For GaIn5P6 (P3m1), the biaxial strain in the (0001) plane is sought at which a strain normal to the plane of 0.7 % is obtained, with a tolerance of 0.1 %. All runs were carried out with GFN1-xTB in tblite. Runs can be carried out at -2, -1, +1 and +2 % and at no other settings.

The initial run is performed at +2 % and gives -1.2 %. The last value was found to be too low. This points to the side of -1 %, because a crystal that is stretched in a plane usually gets thinner across it, and a value of 0.7 % was obtained with that setting. The target value, 0.7 %, is thus reached within the tolerance, and the search was stopped.